# Search over biaxial strain in the (10-10) plane for the mean nearest-neighbour distance of Cr3Fe2O8 (R3m)

The aim was a mean nearest-neighbour distance of 1.885 Å for Cr3Fe2O8 (R3m), with a tolerance of 0.001 Å, reached by varying the biaxial strain in the (10-10) plane. All runs were done in VASP at the PBEsol level. Runs were available for -2, -1, 0, +1 and +2 %, and only for these.

The search began at 0 %, which gave 1.892 Å.

The value so far was too high. Because stretching a crystal usually moves its atoms apart, the next run used -1 %, which gave 1.889 Å.

From the last two runs, a linear estimate placed the target near -2.3 %. Since -2 % was the closest available setting, it was used, giving 1.885 Å.

Since this met the target within the tolerance, the search was complete after three runs.